**Progress on matching a set minimum direct gap among crystals of three elements**

Our aim was to identify, among 14 crystals of three elements, a crystal with a minimum direct gap of 1.8 eV to within 0.1 eV. Each candidate's minimum direct gap was calculated in turn with r2SCAN in VASP. All calculations start from structures that had previously been relaxed with r2SCAN+D3(BJ). We started from the known mean atomic mass of all candidates, given in the table below.

\begin{tabular}{lrr}
\hline
candidate & structure & mean atomic mass (u) \\
\hline
SnSeS & P2\_1/m & 76.58 \\
NbPS4 & Cm & 42.02 \\
Ga2SeS & Imm2 & 62.62 \\
SnSeS & P6\_3mc & 76.58 \\
MgSnO2 & P2\_1/m & 43.75 \\
GaN5O14 & I-4 & 18.19 \\
HfSeS & R3m & 96.51 \\
Cd2SO4 & P2/c & 45.84 \\
MgSn5O6 & Cm & 59.49 \\
Sb4Te5Se & Cm & 120.40 \\
P8TeSe11 & P1 & 62.20 \\
AlB3N4 & Pmm2 & 14.43 \\
As3PS6 & Pm & 44.81 \\
GaCuBr4 & P2/m & 75.48 \\
\hline
\end{tabular}

Within crystals of three elements, earlier results show the mean atomic mass and the minimum direct gap moving in opposite directions for the most part, with a higher mean atomic mass mostly meaning a smaller minimum direct gap, and this informed the order of the search.

Our starting point was AlB3N4, for which the calculation gave 3.4 eV. That was higher than wanted, so the search continued with Ga2SeS, which has a higher mean atomic mass at 62.62 u. Its result was 1.8 eV. That matches the target of 1.8 eV, and the search was complete.